**The biaxial strain in the (010) plane at which AlInO3 (Imma) reaches a given density**

For AlInO3 (Imma), the density should be 6.24 g/cm³, within 0.01 g/cm³. Which biaxial strain in the (010) plane gives this? PBE calculations in GPAW are used to find out. The available settings are -2, -1, 0, +1 and +2 %, and no others.

At 0 %, the first run gives 6.10 g/cm³.
The current value is too low. Physics tells us that stretching a crystal usually lowers its density. This points to -1 %, which gives 6.17 g/cm³.
A linear estimate from the last two runs gives about -2.0 %. The closest setting we can use is -2 %. The result is 6.24 g/cm³.
That is close enough. The search took three runs.